I searched for the biaxial strain in its plane at which the minimum direct gap of GeBiSbTe4 (single layer) comes to 1.42 eV, with a tolerance of 0.01 eV, running PBE0@PBE in GPAW. For the structures I used PBEsol relaxations done in advance, with a different method from the one used here. Keep in mind that I can only compute at 0, +1, +2 and +3 %.

First I tried 0 %. That gives 1.52 eV.

With the first run placed at one end of the range of settings and its result too high, all remaining candidates lie on a single side. Among them, +2 % comes next, and it gives 1.47 eV.

That step went the right way but not far enough, so I went further, to +3 %. It gives 1.42 eV.

That falls inside the tolerance, and the search took three runs in total.